The aim is to find the share of Cd replaced by Zn at which the lattice parameter a of CdO (rock salt) reaches 4.687 Å, within 0.020 Å. This is determined by a series of PET-OMAD-S calculations in UPET. Within this study, a crystal can be evaluated at 0, 25, 50, 75 and 100 % only.

The search begins at 25 %, where the result is 4.614 Å. The value is too low. Since one run alone does not indicate the direction, a further calculation is performed at 0 %. It yields 4.698 Å.

With this result inside the tolerance, the search is complete after two runs. Exactly 4.687 Å would, by interpolation between the runs, correspond to a setting of about 3.3 %.